## Matching a required formation energy within crystals that contain selenium

Target: formation energy of −1.213 eV/atom (tolerance 0.030 eV/atom). Candidates: 10 crystals that contain selenium. Method: PET-OMAD-S, UPET, one candidate per run.

Each candidate is listed with its known mean atomic mass.

```
candidate    structure  mean atomic mass (u)
Zn3CdTe2SeS         Cm                    84
Zr4TeSeN4         C2/m                    63
Na3AsSe3         P2_13                    54
ZnCuAgSiSe4        I-4                    73
MgZn3Cd3Se7        R3m                    79
MgHgTeSe        P4/mmm                   108
MgCd7Te5Se3         Cm                   105
Pb4TeSeS2          R3m                   137
Mg6Cd2SeS7          Cm                    42
TeSe7            Pm-3m                    85
```

Earlier results for crystals that contain selenium show that those with a higher mean atomic mass mostly have a higher formation energy. This guides the choice of candidates.

The search starts with TeSe7, which gives 0.091 eV/atom. This is too high, so a crystal with a lower mean atomic mass is next: Mg6Cd2SeS7, with 42 u. It gives −1.198 eV/atom. This crystal is the one that was looked for.